### Screening of crystals of space group P2/c for a target band gap

The search covers 12 crystals of space group P2/c, with the aim of finding a band gap of 2.622 eV (tolerance 0.200 eV). Candidates were calculated one after another with r2SCAN in VASP.

The table below lists the mean nearest-neighbour distance of each candidate as known from earlier calculations.

| candidate | mean nearest-neighbour distance (Å) |
|---|---|
| NbFeO4 | 1.918 |
| TaBi2PO8 | 1.803 |
| ZnOsO4 | 1.904 |
| TaBi2SbO8 | 1.952 |
| TaFeO4 | 1.937 |
| AgAuTe4 | 2.710 |
| ZrTiSi4 | 2.567 |
| WGeO4 | 1.860 |
| TaBi2AsO8 | 1.873 |
| TiMoSi4 | 2.501 |
| LaScAg2O4 | 2.106 |
| TaNbAs4 | 2.604 |

Among crystals of space group P2/c, a larger mean nearest-neighbour distance has mostly gone with a smaller band gap in earlier results, and the selection was made accordingly. The search starts with AgAuTe4, which gives 0.000 eV. The result is too low. The next candidate, LaScAg2O4, has a smaller mean nearest-neighbour distance (2.106 Å) and gives 2.755 eV. This crystal is the one sought, and the search ends after two runs.